This search covers 11 crystals of four elements and targets an isotopically pure lattice thermal conductivity at 300 K of 14.3 W/(m K) within 0.8 W/(m K). The isotopically pure lattice thermal conductivity at 300 K is calculated for each candidate in turn, with PBEsol in the unnamed code. For each candidate, the transverse speed of sound is already known from earlier calculations:

```
candidate	structure	transverse speed of sound (km/s)
Ga2In4As3P3	P3m1	2.51
CdAg2SiTe4	I-42m	1.60
Mg2ZnCdS4	P3m1	2.42
MgPb2SeS2	P-3m1	2.13
Al2Ga2InP5	Imm2	3.51
ZnGaAgSe3	Cm	1.97
Zn2SiGeSb4	I-4	2.37
GaIn2As2P	I-4m2	2.49
Ge3TeSeS	Cm	2.38
Mg3Zn3Se2S4	P3m1	2.51
MgGaInO4	Imma	3.47
```

We are guided by a trend from earlier results for crystals of four elements: a higher transverse speed of sound mostly comes with a higher isotopically pure lattice thermal conductivity at 300 K.

Starting with CdAg2SiTe4, we obtain an isotopically pure lattice thermal conductivity at 300 K of 1.4 W/(m K).

Since the value falls short, we try Mg2ZnCdS4, whose transverse speed of sound is higher at 2.42 km/s. It gives 8.7 W/(m K).

The value is too low, and Ga2In4As3P3, having a higher transverse speed of sound of 2.51 km/s, is therefore examined. It gives 15.0 W/(m K).

This crystal fits the search, and no further candidates need to be checked.